Which of 9 crystals of space group Cm that contain oxygen has a minimum direct gap of 0.53 eV, within 0.09 eV? The minimum direct gap is calculated with LDA in CP2K, one candidate at a time. Earlier calculations give the following volumes per atom for the candidates.

| candidate | volume per atom (Å³) |
|---|---|
| Sb6C5O5 | 14.0 |
| Zn5Ge3O8 | 12.1 |
| Zn2CdO3 | 12.8 |
| Al2GaInO6 | 10.6 |
| Sc2GaBiO6 | 11.5 |
| Mg2GeSnO4 | 12.1 |
| AlGaO3 | 9.8 |
| Mg3GeO4 | 10.5 |
| Ga3InO6 | 11.2 |

In earlier results for crystals of space group Cm that contain oxygen, volumes per atom and minimum direct gaps mostly move in opposite directions: a larger volume per atom, a smaller minimum direct gap. The selection follows this trend.

1. We start with Sc2GaBiO6 and obtain 2.29 eV.
2. Since that is too high, Sb6C5O5, with a larger volume per atom of 14.0 Å³, is next. Result: 0.45 eV.

That is the crystal sought. Search complete after two runs.